The aim was a minimum direct gap of 1.44 eV for Hf2TiO6 (I4/mmm), with a tolerance of 0.01 eV, reached by varying the pressure. All runs were done in ABINIT at the PBEsol level. Runs were available for 0, 4, 8 and 16 GPa, and only for these.

At 8 GPa, the starting point, the result was 1.49 eV.
The first value exceeded the target, and a second run at 16 GPa was needed to find the direction. It gave 1.54 eV.
A straight line through the last two runs reached the target at about 0.0 GPa. The nearest available setting was 0 GPa, which gave 1.44 eV.
With this the target of 1.44 eV was met within the tolerance, and the search stopped.

The table below lists each run described above, in chronological order.

```
pressure (GPa)  minimum direct gap (eV)
8                                  1.49
16                                 1.54
0                                  1.44
```